At which pressure does the mean nearest-neighbour distance of Mn2Ni2N (Cmmm) come to 1.9242 Å, within 0.0020 Å? I settle this with PBE calculations in VASP 6.6.1. I can run the calculations only at the following settings: 0, 3, 6 and 12 GPa.

The first run, at 0 GPa, gives 1.9324 Å. The last run left the value too high. Given that pressure usually brings the atoms closer together, the next setting should be 3 GPa. With it I get 1.9237 Å. This is within the tolerance, so I stop here. Interpolated between the runs, the value of exactly 1.9242 Å lies at about 2.83 GPa.